## Search among crystals of space group Immm that contain copper for a target Fermi velocity

The target is a Fermi velocity of 3.207 ×10⁵ m/s, within 0.300 ×10⁵ m/s. The candidates are 9 crystals of space group Immm that contain copper. Each run uses PBEsol in VASP 6.6.1 on one candidate.

The volume per atom of each candidate is known from earlier calculations. The table lists these values.

```
candidate,volume per atom (Å³)
In2Cu,19.9
AlCoCu2,11.5
VCu2,11.8
Al2Cu,14.3
TaCu2,13.5
Cu2Ru,12.2
Cu2Rh,12.2
Cu2Ag,13.2
Cu2Pt,12.7
```

Within crystals of space group Immm that contain copper, the Fermi velocity is mostly higher where the volume per atom is larger. This rule from earlier results directs the search.

TaCu2 is calculated first. It gives 5.135 ×10⁵ m/s.

The value is above the target. The next candidate should have a smaller volume per atom. Cu2Rh has 12.2 Å³, and it gives 3.082 ×10⁵ m/s.

The result matches the target of 3.207 ×10⁵ m/s within the tolerance. The search ends with this crystal.